**Strain along [001] under uniaxial stress and the volume per atom of KLiTe (P4/nmm)**

Target: a volume per atom of 30.1 Å³ ± 0.1 Å³ for KLiTe (P4/nmm). Setting varied: strain along [001] under uniaxial stress. Method: vdW-DF-cx in SIESTA. Runs are available only at -1, 0, +1 and +2 %.

We begin at 0 % and obtain 29.8 Å³.

Because stretching a crystal usually gives it more volume, a value that is too low calls for a move toward +2 %. That run gives 30.1 Å³. The search is complete after two runs, since this value is within the tolerance.